The aim is to find the pressure that brings the mean nearest-neighbour distance of ScGa2InO6 (P3m1) to 2.0071 Å within 0.0010 Å. We calculate this with PBEsol in VASP. We compute this quantity only at 0, 2, 4 and 6 GPa.

We start at 0 GPa and obtain 2.0147 Å. So far the value is too high. The known trend that pressure usually brings the atoms closer together points toward 4 GPa, and the run there produces 1.9999 Å. A straight line through the last two runs reaches the target at about 2.1 GPa. The nearest available setting, 2 GPa, gives 2.0071 Å. This result lies within the tolerance, and the search ends.